A target ionisation energy among films with (010) faces

Which of 9 films with (010) faces has an ionisation energy of 4.696 eV, within 0.070 eV? We answer this one candidate at a time. Each calculation uses PBE in SIESTA 5.4.2. A separate relaxation with PBEsol gave the crystal structures. The table gives the band gap for each candidate. These values come from earlier calculations.

```
candidate        crystal structure              film  band gap (eV)
Pb3TeSe2(010)               P2_1/m             4.4 Å            1.5
ZrHfO4(010)                 P2_1/m             3.6 Å            3.7
GaInAs2(010)                    Cm             4.1 Å            1.7
LaTaO4(010)                 Cmc2_1            22.0 Å            3.2
Zn5TeSe3S(010)                Imm2             6.0 Å            1.8
Si2Ge3Sn(010)                 Imm2  12.1 Å, H-capped            0.7
HfGeO4(010)                 P2_1/m             7.8 Å            4.1
LaNbO4(010)                   C2/c             5.7 Å            4.1
Al6SbAs3P2(010)                 Cm            18.1 Å            0.7
```

We limit the rule to films with (010) faces. For these, earlier results show that a larger band gap mostly means a higher ionisation energy. The next candidate is chosen accordingly.

First candidate: ZrHfO4(010), with an ionisation energy of 5.914 eV.

The result lies above the target. So we move to a smaller band gap. Zn5TeSe3S(010), with 1.8 eV, gives 5.106 eV.

The value is too high. We choose Pb3TeSe2(010), whose band gap is smaller, at 1.5 eV. It returns 4.665 eV.

This crystal meets the target of 4.696 eV. The search stops here.